At what pressure is the density of GeO2 (rutile) 6.59 g/cm³, to within 0.02 g/cm³? We find out with r2SCAN+D3(BJ)-ATM calculations in the unnamed plane-wave code. Runs are possible only at 0, 5, 10 and 15 GPa.

A run at 0 GPa opens the search with 6.25 g/cm³.

Because pressure raises the density, a value that is too low calls for a step toward 10 GPa. That run yields 6.49 g/cm³.

A straight line through the last two results puts the target at roughly 14.2 GPa. At 15 GPa, the nearest setting available, the value is 6.59 g/cm³.

The result is close enough to the target of 6.59 g/cm³. The search stops here.